Which of 9 crystals of space group Fm-3m has a volume per atom of 13.2 Å³, within 0.1 Å³? The volume per atom is calculated with rMS-RPBEl in VASP 6.6.1, one candidate at a time.

The candidates and their known mean atomic masses are listed here.

```
candidate  mean atomic mass (u)
HgGeH6                     34.9
Ba2BiPO6                   61.1
Ba2ZrTaO6                  64.3
Ba2TiTaO6                  59.9
Sr2ScRuO6                  41.7
Ca2ScRuO6                  32.2
Ba2HfTaO6                  73.0
Ba2BiAsO6                  65.5
Ba2ScRuO6                  51.7
```

Previous results for crystals of space group Fm-3m relate the two properties. Those with a higher mean atomic mass mostly have a larger volume per atom, and this directs the choice.

The search starts with Ba2ScRuO6, which gives 13.9 Å³. A value above the target calls for a lower mean atomic mass. The choice is HgGeH6, whose mean atomic mass is 34.9 u, and its result is 12.2 Å³. By a linear estimate from the last two results, the target corresponds to a mean atomic mass near 44.8 u. Sr2ScRuO6, with 41.7 u, is the closest remaining candidate and gives 13.2 Å³. This crystal is the one sought, and the search ends.